Which of 9 crystals that contain indium has a formation energy of -0.23 eV/atom, within 0.03 eV/atom? To answer this, the formation energy is computed with MACE-MPA-0+D3(BJ), using MACE 0.3.16, for one candidate at a time. For each candidate, the mean nearest-neighbour distance has already been calculated. These values are given in the table that follows.

| candidate | mean nearest-neighbour distance (Å) |
|---|---|
| In5As3P2 (R3m) | 2.5997 |
| AlGa2In3Sb6 (Cm) | 2.7069 |
| LuYIn2O6 (I-42m) | 2.1464 |
| GaIn2P3 (Imm2) | 2.4379 |
| AlGa3In2Sb3As3 (Cm) | 2.5440 |
| AlIn7As2P6 (Pm) | 2.5190 |
| GaInS2 (C2/m) | 2.3977 |
| Al2InAs3 (C222) | 2.4875 |
| YAl2Ga4InN8 (Cm) | 1.9490 |

For crystals that contain indium, earlier results show a general trend: where the mean nearest-neighbour distance is larger, the formation energy is mostly higher. This trend guides the choice.

The calculation for In5As3P2, the first candidate, gives -0.18 eV/atom. Because the last result is too high, the search moves to a crystal with a smaller mean nearest-neighbour distance, namely AlGa3In2Sb3As3 (2.5440 Å). The result is -0.16 eV/atom. The result for AlGa3In2Sb3As3 moved away from the target, against the rule of thumb, so the mean nearest-neighbour distance is not the only factor that matters. The search continues. Since the result is above the target, a crystal with a smaller mean nearest-neighbour distance is chosen next. This is AlIn7As2P6, whose mean nearest-neighbour distance is 2.5190 Å, and its result is -0.22 eV/atom. This is close enough to the target of -0.23 eV/atom, and the search among the crystals ends here.